Search over 12 crystals that contain titanium for a mean nearest-neighbour distance of 1.6983 Å, within 0.0300 Å. Method: PBEsol. Program: VASP 6.6.1. One candidate per run. The table lists the mean atomic mass of all candidates, known beforehand.

| candidate | mean atomic mass (u) |
|---|---|
| Ti2TaCo6 (C222) | 70.0 |
| TiCr2MoC2 (P4mm) | 45.3 |
| Sr2HfTiO6 (P4/mbm) | 49.8 |
| TiTa2 (Cmcm) | 136.6 |
| Ba2CaTi4PbO12 (I4/mmm) | 45.3 |
| Ti2FeNiO6 (R3) | 30.6 |
| ZrTi2Si3O12 (P1) | 25.7 |
| Ti3VO6 (R3) | 29.1 |
| Ti2Ta3Sn2C3 (P3m1) | 91.2 |
| TiTaNbN3 (I4mm) | 60.6 |
| TiTaCo2Rh2Ru2 (Pmmm) | 94.3 |
| TiSbO3 (P4mm) | 43.5 |

Trend for crystals that contain titanium: higher mean atomic mass, mostly larger mean nearest-neighbour distance. Used to guide the search. The first candidate is TiTa2. Its mean nearest-neighbour distance is 2.8136 Å. Too high, so the search moves to a lower mean atomic mass. Ti3VO6 has 29.1 u and gives 1.9756 Å. That is too high. So the next candidate has a lower mean atomic mass: ZrTi2Si3O12, with 25.7 u. It gives 1.6826 Å. This crystal meets the target. Done.